Target static permittivity among crystals that contain scandium

Among 13 crystals that contain scandium, we search for one with a static permittivity of 11.0, within 1.0. Candidates are calculated one at a time with PBEsol in the unnamed plane-wave code.

Each candidate's band gap, as obtained in earlier calculations, is given in the table.

```
candidate    structure  band gap (eV)
Sc2AlIn2N5         R3m            1.7
Y2ScGaN4           R3m            0.5
Sc2AlGaO6        P-6m2            3.2
ScGaSiGeO7          P1            3.9
YScAlGaN4           Cm            1.2
CuScO2        P6_3/mmc            2.3
Sc2AlIn2N5          Cm            1.8
ScGa2N3           Imm2            2.4
Y2ScCuAg2O6         C2            2.3
ScInN2          Pmn2_1            1.5
Y2ScAu3O6         C2/m            2.3
ScVO4           I4_1/a            2.4
Sc2GeSnO7           Cm            3.5
```

In crystals that contain scandium, earlier results link a larger band gap mostly to a lower static permittivity. This trend guides which candidate comes next. We start with Sc2AlIn2N5 (Cm), which gives 43.4. The value is above the target. A candidate with a larger band gap, Sc2GeSnO7 at 3.5 eV, gives 14.4. Linear estimation from the last two results suggests a band gap near 3.7 eV. Among the remaining crystals, ScGaSiGeO7 with 3.9 eV is closest and gives 11.3. The result meets the target of 11.0 within tolerance, and the search ends with this crystal after three runs.